Using VASP 6.6.1 with mBJ, the search determines the pressure at which the band gap of AlGa2InSb4 (Cm) equals 0.924 eV, within a tolerance of 0.020 eV. These calculations start from structures relaxed in a preceding step with PBEsol. No runs can be made between the listed settings, which are 0, 1.5, 3, 4.5 and 6 GPa.

The initial run is made at 0 GPa and returns 0.595 eV. With the starting setting at the edge of what is available and its result below the target, the search can only proceed in one direction. It moves to 3 GPa, where the calculation returns 0.832 eV. The linear estimate from the last two runs is about 4.2 GPa. Taking the nearest available setting, 4.5 GPa, the calculation gives 0.914 eV. This meets the target within the allowed tolerance, and the search ends with three runs in total.